Share of Ga replaced by In as a control on the volume per atom of GaP (zinc blende)

We ask at which share of Ga replaced by In the volume per atom of GaP (zinc blende) reaches 23.826 Å³, within 0.300 Å³, and answer with PBEsol calculations in VASP 6.6.1. Here the calculation accepts only a few settings, namely 0, 25, 50, 75 and 100 %.

Our first setting is 100 %. It gives 25.401 Å³.
Our first choice is the setting at one end of the range, and the result is too high. Only one side is left to search. We continue with 75 %, which gives 23.980 Å³.
With this value inside the tolerance, the search is complete after two runs.